Target: a band gap of 5.451 eV (tolerance 0.005 eV) for SiO2 (P6_222), to be reached by adjusting the strain along [0001] under uniaxial stress. Method PBEsol, code GPAW. Runs are possible at 0, +1, +2 and +3 % only.

The search begins at 0 %, which gives 5.473 eV. The value from the first run, taken at a range limit, exceeds the target. The search continues on the one open side with +2 %, which gives 5.417 eV. A linear estimate from the last two runs puts the target near +0.8 %. The next run is at +1 %, the closest setting available, and gives 5.448 eV. That meets the target of 5.451 eV. Search complete.